A screen of crystals that contain magnesium by shear modulus

We looked among 17 crystals that contain magnesium for one whose shear modulus came to 80.4 GPa, within 3.0 GPa, calculating one candidate after another with MACE-MPA-0 in MACE. The volume per atom of the candidates had been calculated before, and the values appear in the table below.

| candidate | structure | volume per atom (Å³) |
|---|---|---|
| MgZnSnO4 | Pmma | 12.034 |
| MgHg3S3O | P3m1 | 23.615 |
| Mg2ZnPd | P4/mmm | 16.742 |
| Sr2Mg3As2O2 | I4/mmm | 18.565 |
| MgHf4Al6Au | C2/m | 17.868 |
| MgBe3O4 | P3m1 | 8.288 |
| MgCo4O5 | R3m | 12.336 |
| Mg5ZnTeSe3S2 | Pm | 26.432 |
| Mg4As2Se | P4/mmm | 23.152 |
| SrCaMg4 | P6_3mc | 29.849 |
| MgZnW2O8 | P2 | 11.558 |
| MgTeO4 | Cmcm | 13.756 |
| Mg3CdCu8 | P-4m2 | 14.633 |
| Eu2MgO3 | Immm | 14.270 |
| Mg3CdO4 | P-43m | 13.299 |
| MgZnCd2O4 | P1 | 14.454 |
| MgHgPb2As4 | I-4 | 30.441 |

Among crystals that contain magnesium, a larger volume per atom had mostly gone together with a lower shear modulus in earlier results. The search made use of this.

MgZnCd2O4 was calculated first. Its shear modulus came to 29.0 GPa. The result fell short, so a crystal with a smaller volume per atom came next. MgBe3O4, at 8.288 Å³, gave 77.7 GPa. The match was close enough to 80.4 GPa, and the search among the crystals ended with this one.